We look for the biaxial strain in the (110) plane that brings the in-plane stress of WSnO4 (P4/mmm) to −13.08 GPa, with a tolerance of 1.00 GPa. Each run uses PET-OMAD-S in UPET. For this task, you pick your runs from -2.4, -1.2, +1.2 and +2.4 % and from nothing else.

The first run, at +2.4 %, gives 10.86 GPa. So far the result is too high. We know that more stretching needs more tensile stress. This tells us which side to search, and the next run uses −1.2 %, which gives −6.49 GPa. A straight line through the two latest points meets the target at roughly −2.6 %. At −2.4 %, the nearest setting, the result is −13.48 GPa. That meets the target within the tolerance. The search ends here, after three runs.